The aim was to find the biaxial strain in its plane for which the mean nearest-neighbour distance of GaIn3Se4 (single layer) equals 2.6517 Å within 0.0020 Å. All runs used PET-OMat-S in UPET 0.3.1. Calculations are available only at the following settings: 0, +1, +2 and +4 %.

We began at 0 %, which yields 2.6111 Å. It is known that stretching a crystal usually moves its atoms apart. As the value so far was too low, the search moved to +1 %, where the result was 2.6208 Å.

Drawing a straight line through the two most recent runs gives an estimate of about +4.2 %. The nearest setting available is +4 %, which yields 2.6519 Å. At +4 %, the result of 2.6519 Å lies within the tolerance, and the search ends after three runs.